Tuning the volume per atom of GaAlSb2 (Cm) by varying the biaxial strain in the (001) plane

For GaAlSb2 (Cm), a volume per atom of 29.10 Å³ is wanted, with a tolerance of 0.04 Å³. The biaxial strain in the (001) plane is changed from run to run, and the volume per atom is calculated each time with LDA in VASP. The choice of settings is limited, since a run can be set up only at 0, +0.8, +1.6 and +2.4 %.

The first run is made at 0 %, and a value of 28.28 Å³ is obtained.

The result obtained so far is too low. This can be corrected by using the fact that stretching a crystal usually gives it more volume. On that basis +0.8 % is chosen, giving 28.55 Å³.

If a straight line is drawn through the last two results, the target is reached at about +2.43 %. The run is made at the nearest available setting, +2.4 %, and gives 29.08 Å³.

The difference from the target, 29.10 Å³, is now within the tolerance, so the search can be ended.